The aim here is to find the pressure at which LaYAl2O6 (Imm2) has a density of 5.90 g/cm³, within 0.02 g/cm³. The calculations use LAK in VASP. The available runs cover 0, 3, 6, 9 and 12 GPa, and nothing in between or beyond.

The search begins at 9 GPa, with a result of 6.07 g/cm³. So far the result is too high. We know that pressure raises the density, so the search moves to 3 GPa. That run gives 5.91 g/cm³. It is within the tolerance, so the search is done after two runs.